The task: find among 10 crystals that contain cadmium one whose band gap is 2.680 eV, within 0.080 eV. I worked through the candidates one at a time with r2SCANh in the unnamed code. The structures themselves come from an earlier relaxation with PBE.

Here is the mean atomic mass of each candidate, known in advance:

| candidate | mean atomic mass (u) |
|---|---|
| CdS (wurtzite) | 72.23 |
| Mg2ZnCdS4 (Cm) | 44.33 |
| ZnCdCu2F8 (I422) | 38.07 |
| Mg2ZnCdTe4 (Cm) | 92.10 |
| Mg2ZnCdSe4 (Cm) | 67.79 |
| Cd4SeS3 (P3m1) | 78.10 |
| Mg2ZnCdO4 (Cm) | 36.30 |
| ZnCdCu2F8 (Cmme) | 38.07 |
| ZnCdCu2F8 (Cccm) | 38.07 |
| CdTe (wurtzite) | 120.00 |

To pick the next candidate, I leaned on a pattern seen in earlier results for crystals that contain cadmium: where the mean atomic mass is higher, the band gap is mostly smaller.

The first candidate is Mg2ZnCdS4, and its band gap comes out as 3.387 eV. The result is above the target, so I picked Mg2ZnCdSe4, whose mean atomic mass is higher at 67.79 u. It gives 2.628 eV. With this, the search is over: this crystal is the one I was after.